The task is to locate the biaxial strain in the (001) plane for which the minimum direct gap of MgGeN2 (Pna2_1) equals 3.14 eV, with a tolerance of 0.01 eV. All runs use LDA in VASP 6.6.1. Runs can be carried out at -3, -2, -1 and 0 %, and at no other settings.

The search begins at 0 %, where the result is 2.97 eV. Because the opening run at the extreme end of the range already produced a value below the target, the search could move in one direction only. At -1 % the result was 3.11 eV. The last step moved in the right direction but not far enough. A run further on, at -2 %, gives 3.14 eV. That value is acceptable, and the search is complete.